The aim here is to find the share of Ag replaced by Au that gives AgHgTeI (Pmma) a volume per atom of 32.8 Å³, within 0.1 Å³. I ran the calculations with PBEsol in VASP 6.6.1. The settings are limited to 0, 25, 50, 75 and 100 %, so any run has to use one of them.

I began with a run at 50 % and got 32.5 Å³. The value is too low, and one run alone does not show the direction. A second run at 0 % gave 33.8 Å³.

The target is enclosed by the results at 0 % and 50 %, so the next run was at 25 %. That gave 32.8 Å³. Since this lies within the tolerance, no further runs were needed. The search took three runs in total.